At which pressure does the band gap of Hf3TiO8 (P2/m) reach 2.334 eV, within 0.005 eV? This was determined by PBE calculations in GPAW 26.7.0. Results can be obtained at 0, 1.5, 3 and 6 GPa, but not at intermediate or further settings.

The first run, at 6 GPa, gives 2.382 eV. The value from the first run, taken at an end of the range, was too high. Since the search cannot go further in that direction, it proceeds to 3 GPa, where the value is 2.335 eV. The tolerance is satisfied with this run, which concludes the search after two runs.